Using VASP 6.6.1 with PBEsol, I determine at which share of Sn replaced by Ca the Debye temperature of SnSe (rock salt) is 271.8 K, to within 4.0 K. The set of settings I can compute is fixed to 0, 25, 50, 75 and 100 %, and no other setting can be checked.

I start at 0 %. The result is 252.9 K. Because the starting setting was already at the edge of the range and its result was too low, the search can only move in one direction. I take 25 % and obtain 255.2 K.

The direction was right, but the step too short. At 50 %, further on, the result is 269.2 K. With this the target is met, and I close the search after three runs.

All runs described so far are summarized below in the order in which I carried them out.

| share replaced (%) | elastic Debye temperature (K) |
|---|---|
| 0 | 252.9 |
| 25 | 255.2 |
| 50 | 269.2 |